Which pressure gives ZrCl4 (P2/c) a lattice parameter b of 7.21 Å, to within 0.06 Å? We find out by calculating with PET-MAD-S 1.6+D3(BJ) in UPET. Here the calculations cover 0, 2, 4 and 8 GPa and no other settings.

The first run, at 0 GPa, gives 7.34 Å. Right now we are too high. Here the physics helps: pressure usually shortens the lattice parameters. That points us to 4 GPa, which gives 6.86 Å. A straight line through the last two runs hits the target at about 1.1 GPa. The nearest setting we can use is 2 GPa, and it gives 7.02 Å. We end up stuck between 0 GPa and 2 GPa. They are neighbours, and 7.21 Å lies between their results, yet neither is within the tolerance. 0 GPa comes closest with 7.34 Å. A straight line between the two puts the target at roughly 0.8 GPa.